## Finding the share of Ni replaced by Pt that gives Ni6Si5Ge (Pm) the wanted lattice parameter b

The task is to find out at which share of Ni replaced by Pt the lattice parameter b of Ni6Si5Ge (Pm) equals 3.463 Å, within 0.008 Å, using calculations with PBE in the unnamed plane-wave code. For this question, the runs are limited to 0, 33.3, 66.7, 83.3 and 100 %. Other settings cannot be computed here.

We start at 66.7 % and get 3.416 Å.

This value is below the target. With only one run, we cannot yet tell which direction helps, so we try 100 % next and get 3.483 Å.

Following a straight line through the last two runs, the target should be at about 90 %. So we try 83.3 %, the nearest available setting, and get 3.463 Å.

This result is within the tolerance, and we are done after three runs.